## Screening crystals that contain nitrogen by maximum zone-centre phonon frequency without LO shift

We look for a crystal with a maximum zone-centre phonon frequency without LO shift of 691 cm⁻¹ within 10 cm⁻¹ among 11 crystals that contain nitrogen. Each candidate gets its own PET-MAD-S 1.6 calculation in UPET 0.3.1. The candidates and their known mean atomic masses:

| candidate | structure | mean atomic mass (u) |
|---|---|---|
| Ge3N2 | R-3m | 49.2 |
| TaNbN2 | Pmmn | 75.5 |
| HfNb3N4 | C2/m | 64.2 |
| SiGe5N8 | R-3m | 35.9 |
| YSc2InN4 | R3m | 43.7 |
| TiN | NiAs type | 30.9 |
| Sc3AlN4 | I4/mmm | 27.2 |
| HfNF | half-Heusler | 70.5 |
| Ge5SnN8 | R-3m | 42.4 |
| ScGaIn2N4 | P3m1 | 50.0 |
| Zr2TaNbN4 | P-6m2 | 64.0 |

Earlier results for crystals that contain nitrogen show that those with a higher mean atomic mass mostly have a lower maximum zone-centre phonon frequency without LO shift. We use this to guide the choice.

The first candidate is SiGe5N8, and its maximum zone-centre phonon frequency without LO shift comes out as 871 cm⁻¹.

The value lies above the target, so the next candidate has a higher mean atomic mass: Zr2TaNbN4 at 64.0 u, giving 689 cm⁻¹.

That matches the target 691 cm⁻¹ within the tolerance, and the search stops at this crystal after two runs.